We look for the biaxial strain in the (0001) plane that brings the maximum zone-centre phonon frequency without LO shift of InN (wurtzite) to 524.7 cm⁻¹, with a tolerance of 1.0 cm⁻¹. The calculations use PBE+D3 as implemented in SIESTA. We can run calculations at 0, +1, +2 and +3 %, and at no other settings.

At 0 %, the starting point, the result is 541.6 cm⁻¹.

Next came +1 %, which gave 534.5 cm⁻¹. It was chosen because the first run, made at the outermost setting, had produced a value that was too high, leaving only the settings on one side.

From a linear estimate based on the last two runs, the target lies at about +2.4 %. Running at +2 %, the nearest available setting, yields 525.3 cm⁻¹.

That is within the tolerance, so the search stops here.